Screening sheets that contain germanium by their band gap

In this example we search among 12 sheets that contain germanium. The goal is a band gap of 1.202 eV, within 0.100 eV. We run PBE calculations in GPAW 26.7.0, one candidate after another. For each candidate, the mean nearest-neighbour distance has been calculated before. These values are collected below.

\begin{tabular}{lr}
\hline
candidate & mean nearest-neighbour distance (Å) \\
\hline
Si4Ge2As3P3 & 2.35 \\
Ge4Se3S & 2.49 \\
Ge5Pb3Se5S3 & 2.58 \\
GeSiC2 & 1.81 \\
Si3GeC4 & 1.80 \\
Si5GeP6 & 2.29 \\
Ge2IN & 2.20 \\
CrMoGe2S6 & 2.32 \\
HfGeSe3S & 2.57 \\
CdGeCl6 & 2.38 \\
LaYGeI2 & 3.09 \\
GeF4 & 1.80 \\
\hline
\end{tabular}

We can use earlier results for sheets that contain germanium. In these, a larger mean nearest-neighbour distance usually comes with a smaller band gap. So the mean nearest-neighbour distance helps us choose.

We start with Si5GeP6. The calculation gives 1.830 eV. The target is lower than this. We move to a crystal with a larger mean nearest-neighbour distance. That is Ge4Se3S, at 2.49 Å. The result is 1.204 eV. Here we have found the crystal we were looking for. No more candidates need checking.